Which value of the pressure gives Pt (fcc) the required mean nearest-neighbour distance

The task: find the pressure at which Pt (fcc) has a mean nearest-neighbour distance of 2.7401 Å, give or take 0.0010 Å. Each trial is a PBEsol calculation run in VASP. Only the settings 0, 2.5, 5 and 10 GPa are open to us, so we work with these.

As a starting point we take 0 GPa, which gives 2.7694 Å.

So far the result is too high. Here it helps that pressure usually brings the atoms closer together. Following that, we move to 5 GPa, which gives 2.7542 Å.

The last two runs define a straight line that meets the target at around 9.6 GPa. At 10 GPa, the closest setting, we get 2.7403 Å.

We are within the tolerance now, and the search stops.